Among 13 crystals that contain lanthanum, I wanted to find one with a band gap of 2.04 eV, allowing 0.20 eV. Rather than calculating all of them, I computed the band gap with r2SCAN in VASP 6.6.1 for one candidate after another.

I begin with the mean nearest-neighbour distance of the candidates, known from earlier calculations and given in the table below.

```
candidate            structure  mean nearest-neighbour distance (Å)
LaSi2                 I4_1/amd                                2.602
LaSO                      Cmce                                2.289
La2Se2S                  P-3m1                                2.974
LaTiO3                    P3m1                                2.170
LaGaO3        cubic perovskite                                2.102
La2Sb                   I4/mmm                                3.327
LaYH6O6                    P-6                                1.184
LaHg3               Cu3Au type                                3.360
KLaSn2O6                 I-42m                                2.167
La2PN                   P4/mmm                                2.865
CsLaPb2O6               P4/mmm                                2.307
LaAg2BiSe2O2              P4mm                                2.557
LaScO3        cubic perovskite                                2.195
```

In earlier results for crystals that contain lanthanum, the mean nearest-neighbour distance and the band gap have mostly moved in opposite directions, a larger mean nearest-neighbour distance going with a smaller band gap. I follow this trend in picking the next candidate.

The first candidate is La2Sb, with a band gap of 0.00 eV. As the value is too low, I went on to LaSi2, whose mean nearest-neighbour distance of 2.602 Å is smaller. The calculation gives 0.00 eV. Since the value falls short of the target, the next candidate should have a smaller mean nearest-neighbour distance. I chose LaGaO3 (2.102 Å) and obtained 3.87 eV. The straight line through the previous two points meets the target at a mean nearest-neighbour distance near 2.338 Å. I chose CsLaPb2O6, at 2.307 Å, as the nearest remaining candidate and found 0.00 eV. From the last two results, a linear estimate gives a mean nearest-neighbour distance of about 2.199 Å for the target. The candidate left with the closest mean nearest-neighbour distance is LaScO3 (2.195 Å), and it gives 3.27 eV. As the value is too high, I went on to LaSO, whose mean nearest-neighbour distance of 2.289 Å is larger. The calculation gives 1.86 eV. This crystal is the one sought, and six runs were enough to find it.